**Selecting one of the crystals of space group F-43m by its mean nearest-neighbour distance**

This memo covers a search through 13 crystals of space group F-43m for a mean nearest-neighbour distance of 2.4928 Å, with a tolerance of 0.0300 Å. I run PBE calculations in VASP 6.6.1 on one candidate at a time.

I start from the mean atomic mass, which is available for all candidates:

```
candidate,mean atomic mass (u)
MgZnIn4O8,48
CdZnS2,60
LiMgInNi,51
ReTeS,115
PtTeS,118
BaCaNbFeO6,42
MgAl2N2F2,21
GeSnPb8C6,120
TiCoNiMo,65
Be4AlCu,21
Cu2AuBi,133
KCaNbWO6,45
RbClO4,31
```

My choice follows a trend from earlier results for crystals of space group F-43m: a higher mean atomic mass mostly means a larger mean nearest-neighbour distance. The first candidate is Be4AlCu, with a mean nearest-neighbour distance of 2.2925 Å. Below the target, so next comes MgZnIn4O8, whose mean atomic mass is higher at 48 u. It gives 2.0975 Å. The rule of thumb fails for MgZnIn4O8, whose result is further from the target. I note that mean atomic mass is not decisive and go on. Since the result is below the target, I picked a crystal with a higher mean atomic mass: ReTeS, at 115 u. It gives 2.5082 Å. The result meets the target value 2.4928 Å, so this is the crystal I was looking for.